# Finding the biaxial strain in the (001) plane that gives Mg2Cd2TeSe3 (Cm) a target mean nearest-neighbour distance

Calculations with PBE+D3(BJ) in GPAW are used to find out at which biaxial strain in the (001) plane the mean nearest-neighbour distance of Mg2Cd2TeSe3 (Cm) equals 2.6205 Å, to within 0.0010 Å. Calculations are possible at -1.2, 0, +1.2 and +2.4 %. Settings in between these values are not covered.

At 0 %, the first calculation gives 2.6073 Å. The current result is too low. Since stretching a crystal usually moves its atoms apart, the next setting is chosen on the side that corrects this, which is +1.2 %. It gives 2.6140 Å.

A linear estimate from the last two results places the target near +2.4 %. The next run is therefore at +2.4 %, the closest setting available, and it gives 2.6210 Å. This value matches 2.6205 Å within the tolerance, which ends the search.